## Dependence of the volume per atom of PdPtTe2 (P-3m1) on strain along [1-100] under uniaxial stress

Calculations with PET-OMAD-S in UPET locate the strain along [1-100] under uniaxial stress that brings the volume per atom of PdPtTe2 (P-3m1) to 21.33 Å³, within 0.01 Å³. Results are available solely for -1.2, 0, +1.2 and +2.4 %.

The first run, at 0 %, gives 21.38 Å³. It is known that stretching a crystal usually gives it more volume. As the value obtained so far is too high, -1.2 % is chosen next and yields 21.33 Å³. This is within the tolerance of the target, and the search ends.